Matching a target ionisation energy across films with (0001) faces that contain oxygen

Which of 8 films with (0001) faces that contain oxygen reaches an ionisation energy of 7.0 eV, within 0.1 eV? We answer this with PBE in VASP, calculating one candidate at a time. The calculations start from structures already relaxed with PBEsol.

Earlier calculations supply these values of the band gap for the candidates:

| candidate | crystal structure | film | band gap (eV) |
|---|---|---|---|
| SiO2(0001) | P3_121 | 5.5 Å | 3.5 |
| InCu3O2(0001) | R-3m | 13.0 Å | 0.3 |
| SnO2(0001) | P3_221 | 8.3 Å | 1.8 |
| Rh2O3(0001) | R-3c | 6.9 Å | 0.3 |
| Y2O3(0001) | R-3c | 14.9 Å | 2.2 |
| CdSnO3(0001) | R-3 | 15.0 Å | 1.5 |
| In2O3(0001) | R-3c | 7.3 Å | 1.7 |
| Sc2O3(0001) | P-3m1 | 11.1 Å | 3.9 |

In earlier results, films with (0001) faces that contain oxygen whose band gap is larger mostly show an ionisation energy that is higher. The choice of candidates relies on this. First, we calculate Y2O3(0001) and obtain 3.4 eV. Too low, so we choose Sc2O3(0001), whose band gap is larger at 3.9 eV. Its result is 7.0 eV. That matches the target of 7.0 eV within the tolerance, and the search ends after two runs.